We have 9 crystals of space group I-4m2 that contain oxygen and want the one whose elastic constant C11 is 192.67 GPa, give or take 6.00 GPa. Each candidate is calculated separately with MACE-MPA-0 in MACE. Here are the mean nearest-neighbour distances of the candidates, taken from calculations done before:

```
candidate,mean nearest-neighbour distance (Å)
Li2NiAuO4,2.0703
LaGdV2O8,1.8579
Sr2CrMoO8,1.8775
LaNbGe2O8,1.8612
TiVO4,1.9461
CdCo2O3,2.0399
ZrHfTiSiO8,1.8004
HfSiGeSnO8,1.7742
HfTiSiGeO8,1.7574
```

Among crystals of space group I-4m2 that contain oxygen, a larger mean nearest-neighbour distance has mostly gone together with a lower elastic constant C11 in earlier results, and we can use that to pick candidates.

The first candidate is HfTiSiGeO8, and its elastic constant C11 comes out at 291.50 GPa.

We are above the target, so I chose Sr2CrMoO8, which has a larger mean nearest-neighbour distance (1.8775 Å). The calculation gives 98.08 GPa.

A linear estimate from the last two results suggests a mean nearest-neighbour distance of about 1.8188 Å. Among those left, ZrHfTiSiO8 is closest with 1.8004 Å. Its result is 338.50 GPa.

Drawing a straight line through the last two points, the target sits near a mean nearest-neighbour distance of 1.8472 Å. The closest remaining crystal is LaGdV2O8, at 1.8579 Å, which gives 189.59 GPa.

So this crystal is the one, found after four runs.